# The biaxial strain in the (0001) plane at which Al3CuIrMo3 (P3m1) attains a prescribed strain normal to the plane

The question considered here is which biaxial strain in the (0001) plane brings the strain normal to the plane of Al3CuIrMo3 (P3m1) to -1.15 %, to within 0.10 %. It is answered by calculations in UPET 0.3.1 with PET-MAD-S 1.6. Runs were possible at -2, -1, +1 and +2 % only, and the discussion below is confined to these settings.

As a starting point, the calculation at -1 % gives 0.64 %. At +2 %, the calculation gives -1.15 %. This setting was selected because the preceding value was too high and because a crystal that is stretched in a plane usually gets thinner across it. As this value is within the tolerance of the target, the search is concluded, having required two runs in total.